For V2C (CdI2 type), we look for the share of V replaced by Mo that brings the density to 6.0 g/cm³, within 0.2 g/cm³. Each run uses PBEsol in the unnamed code. Here the calculations cover 0, 25, 50, 87.5 and 100 % and no other settings.

At 87.5 %, our first calculation gives 8.8 g/cm³. That is too high, and one run doesn't tell us which way to go, so we try 50 % next, which gives 7.7 g/cm³. We're heading the right way and need to go further, so we run 25 % and get 6.9 g/cm³. Good direction, too short a step. We go further, to 0 %, and get 6.0 g/cm³. Close enough: the result sits within the tolerance, so the search ends here.

The table below lists every run from above, in the order we ran them.

```
share replaced (%)  density (g/cm³)
87.5                            8.8
50                              7.7
25                              6.9
0                               6.0
```